A worked search: degree of spin polarisation near the Fermi level across crystals of space group Pmmm that contain cobalt

Here we search among crystals. There are 10 crystals of space group Pmmm that contain cobalt to choose from. We want a degree of spin polarisation near the Fermi level of 24.95 % (within 2.00 %). Each calculation uses GPAW 26.7.0 with LDA and covers one candidate. The crystal structures were relaxed beforehand, with PBEsol. The mean atomic mass needs no new calculation. Here are the known values for all candidates.

| candidate | mean atomic mass (u) |
|---|---|
| Co3Cu2Ru | 67 |
| Co3Ni2Ru | 66 |
| FeCo3 | 58 |
| Fe2CoPt | 91 |
| CoCuPdPt | 106 |
| FeCoPdPt | 104 |
| CoNi2Pt | 93 |
| FeCo2Pd | 70 |
| Fe2CoNi | 57 |
| Co2PdPt | 105 |

Among crystals of space group Pmmm that contain cobalt, a higher mean atomic mass mostly goes with a higher degree of spin polarisation near the Fermi level. This guides our choice.

We start with FeCo2Pd. The result is 56.93 %.

Since the value exceeds the target, the next candidate should have a lower mean atomic mass. This is Fe2CoNi, at 57 u, which yields 2.44 %.

Since the value is too low, a crystal with a higher mean atomic mass is chosen next. This is Co3Cu2Ru, with 67 u, and it gives 42.02 %.

Draw a straight line through the last two results. It puts the target at a mean atomic mass of about 63 u. Of the candidates left, Co3Ni2Ru comes nearest, at 66 u. It gives 26.62 %.

That is our crystal. In total we made four runs.